Choosing the biaxial strain in the (0001) plane for a target volume per atom in AuPd (R-3m)

Our goal here: a volume per atom of 16.451 Å³ for AuPd (R-3m), within 0.010 Å³, by choosing the right biaxial strain in the (0001) plane. All runs are done with PET-MAD-S 1.6 in UPET. Calculations are limited to this set: -1, -0.5, 0, +0.5 and +1 %.

We start at 0 % and get 16.299 Å³.

A value that is too low has to be corrected, and because stretching a crystal usually gives it more volume, the correction means going to +0.5 %. That run gives 16.374 Å³.

Drawing a straight line through the last two results, the target lies near +1.01 %. The nearest available setting, +1 %, gives 16.449 Å³.

The result lies within the tolerance, which completes the search.